Searching crystals of space group P-6m2 for a target maximum zone-centre phonon frequency without LO shift

Which of 12 crystals of space group P-6m2 has a maximum zone-centre phonon frequency without LO shift of 249.0 cm⁻¹, within 20.0 cm⁻¹? Each candidate is calculated in turn. The calculations use PET-OMat-S in UPET.

Each candidate already has a calculated mean nearest-neighbour distance. The values are as follows.

```
candidate   mean nearest-neighbour distance (Å)
La4TiAs4C                                  2.51
TaWB4                                      1.95
Rb2HfCdSe4                                 2.78
Sr2Cd5Pt5                                  2.88
MnFe2Co                                    2.41
TiVC2                                      2.05
Co6WMo                                     2.50
TiTa2CN2                                   2.21
Ta5MoN6                                    2.23
Ti6CrAlC4                                  2.23
Sc2CoSiAs4                                 2.52
NiIr11                                     2.70
```

Among crystals of space group P-6m2, a larger mean nearest-neighbour distance mostly goes with a lower maximum zone-centre phonon frequency without LO shift. Earlier results show this. The choice of candidate follows from it.

The search starts with TiTa2CN2. The result is 650.7 cm⁻¹. The result is too high. Next comes NiIr11, with a larger mean nearest-neighbour distance of 2.70 Å. Its value is 243.8 cm⁻¹. This crystal is the one sought. The search ends.